The task was to find a crystal with a density of 7.1 g/cm³, within 0.3 g/cm³, among 12 crystals that contain germanium. Calculations used PBE in SIESTA, one crystal after another.

The table below lists the known mean atomic mass of each candidate.

| candidate | mean atomic mass (u) |
|---|---|
| CaAl2Ge2 (P-3m1) | 48 |
| SiGeSnO6 (P1) | 35 |
| ZrGeN2 (P4/mmm) | 48 |
| Si3Ge2Sn (P3m1) | 58 |
| Ge2Sn3Pb9 (R3m) | 169 |
| Ta4GeC3 (P-43m) | 104 |
| IrRuGe2 (Pmc2_1) | 110 |
| Ni3RuSi2Ge2 (Pm) | 60 |
| NiSiGe (half-Heusler) | 53 |
| GeO2 (Fddd) | 35 |
| Ni3Ge (Cu3Au type) | 62 |
| Pd4Pt2SiGe2 (Pm) | 110 |

For crystals that contain germanium, earlier data linked mean atomic mass and density. A higher mean atomic mass mostly came with a higher density. That guided which candidate we tried.

We started with GeO2. It gave 3.4 g/cm³.

Below the target. A crystal with a higher mean atomic mass was needed. We took Ta4GeC3 (104 u), which gave 10.5 g/cm³.

A linear estimate placed the target at a mean atomic mass of about 71 u. Among the remaining crystals, Ni3Ge was closest at 62 u. It came out at 8.9 g/cm³.

The result was above the target. We chose CaAl2Ge2, whose mean atomic mass was lower at 48 u. It gave 3.6 g/cm³.

From the last two results, a straight line pointed to a mean atomic mass near 57 u. We took Si3Ge2Sn, whose mean atomic mass was 58 u. It gave 4.0 g/cm³.

The value fell short, so we moved to a higher mean atomic mass. Ni3RuSi2Ge2, at 60 u, gave 7.4 g/cm³.

The crystal matched the target. We stopped here.